We ask at which biaxial strain in the (10-10) plane the density of Ba2LaTaO6 (R-3) reaches 6.989 g/cm³, within 0.010 g/cm³, and answer this with calculations using r2SCAN in the unnamed plane-wave code. We restrict the runs to -2.4, -1.2, 0, +1.2 and +2.4 %, and no intermediate settings are computed.

We begin at 0 % and obtain 7.079 g/cm³. The current result is too high, and stretching a crystal usually lowers its density. The next run therefore uses +1.2 % and yields 7.013 g/cm³. The direction is right, but the step falls short. At +2.4 %, further along, we obtain 6.959 g/cm³. No available setting meets the target. The target of 6.989 g/cm³ lies between the results for +1.2 % and +2.4 %, which are neighbours, and +1.2 % comes closest with 7.013 g/cm³. Linear interpolation between them places the target near +1.7 %.

The table below lists every run described above, in the order in which it was made.

```
strain (%)  density (g/cm³)
0                     7.079
1.2                   7.013
2.4                   6.959
```